## The elastic constant C11 of crystals that contain indium: finding a match to a target

The task: find which of 12 crystals that contain indium reaches an elastic constant C11 of 38.6 GPa, within 4.0 GPa, calculating one candidate at a time with SevenNet-l3i5 in SevenNet.

For each candidate, the formation energy is known from earlier calculations:

```
candidate   structure  formation energy (eV/atom)
AlInAsP          P3m1                      −0.380
In2AuSb3        P-3m1                      −0.047
AlInCu2S4       P-3m1                      −0.522
Al2GaInO6       P-3m1                      −2.316
AlInCu2Se4      P-3m1                      −0.353
AlGaIn2Se6      P-6m2                      −0.464
Na2InSn         F-43m                      −0.179
Mg4NbInO8         I-4                      −2.349
InTlAs2         P-4m2                      −0.052
GaIn2Sb3         P3m1                      −0.111
GaInSb2          P3m1                      −0.114
Al4InP5           R3m                      −0.544
```

In earlier results for crystals that contain indium, formation energy and elastic constant C11 mostly move in opposite directions, a higher formation energy coming with lower values of elastic constant C11. The next candidate is chosen accordingly.

The first candidate is Al2GaInO6, with an elastic constant C11 of 295.0 GPa. This is more than the target, which points toward a higher formation energy. In2AuSb3, with −0.047 eV/atom, gives 38.8 GPa. That meets the target of 38.6 GPa, and the search stops after two runs.